We look for the pressure at which the maximum zone-centre phonon frequency without LO shift of AgBr (rock salt) reaches 118.81 cm⁻¹ within 2.00 cm⁻¹, and answer this with PBEsol calculations in VASP. Calculations are possible at 0, 2, 4, 6 and 8 GPa and at no intermediate or further settings.

The search begins at 0 GPa, where the result is 87.40 cm⁻¹. A first result below the target at the outermost setting leaves only one direction open. The search therefore turns to 2 GPa and finds 99.54 cm⁻¹. Drawing a straight line through the last two results, we expect the target at about 5.2 GPa. The nearest setting, 6 GPa, yields 119.86 cm⁻¹. The value falls within the tolerance, and the search concludes here.

The table below lists every run described above in the order in which it was made.

```
pressure (GPa),"max. phonon at Γ, no LO shift (cm⁻¹)"
0,87.40
2,99.54
6,119.86
```